Runs with PBE in CP2K determine the share of In replaced by Ga at which In2AsP (Cm) has a lattice parameter c of 9.77 Å, within 0.04 Å. Only the settings 0, 16.7, 66.7 and 100 % are available for this search.

A first run at 0 % returns 10.27 Å. The first result, from a setting at the end of the range, lies above the target. The remaining settings all lie on one side, and the search picks 66.7 % from them. This run returns 9.75 Å. With this result inside the tolerance, the search concludes after two runs. An interpolation between the runs puts the exact value of 9.77 Å near 64.1 %.